A screen of crystals with the zinc-blende structure for a given band gap

Target: a band gap of 1.27 eV ± 0.07 eV, sought among 8 crystals with the zinc-blende structure. Each candidate is a separate PBE+D3(BJ) calculation in VASP 6.6.1.

Earlier calculations give the following values of volume per atom for the candidates:

```
candidate,volume per atom (Å³)
HgS,26.0
InSb,35.0
SiC,10.3
LuTe,36.7
MgTe,32.9
BiSe,37.7
GeC,12.0
GaSe,28.4
```

Earlier work on crystals with the zinc-blende structure suggests that their volumes per atom and band gaps mostly move in opposite directions, a larger volume per atom going with a smaller band gap. That guided the selection here.

Starting with MgTe, the calculated band gap is 2.52 eV. Too high. Moving to a larger volume per atom, the search takes BiSe, at 37.7 Å³, which returns 0.00 eV. Taking the last two results as points on a straight line places the target at a volume per atom near 35.3 Å³. With 35.0 Å³, InSb is the nearest remaining candidate. It gives 0.00 eV. The search ended without a match. On the results gathered and the rule that guided the search, the wanted crystal should have a volume per atom between 32.9 Å³ and 35.0 Å³, but none of the untried candidates falls in that range. The closest result was that of MgTe, at 2.52 eV.